Calculations with PBEsol in VASP determine the share of Ba replaced by Sr at which the band gap of Ba2ZrSnO6 (P4/mmm) comes to 2.70 eV, within 0.02 eV. Settings other than 0, 25, 50, 75 and 100 % are not available.

The first run, at 25 %, gives 2.43 eV.
Too low. One run gives no direction, so a second is made at 0 %: 2.34 eV.
A linear estimate from the last two runs puts the target near 100 %. The closest setting available is 100 %, which gives 2.69 eV.
This meets the target within the tolerance, and no further runs are needed.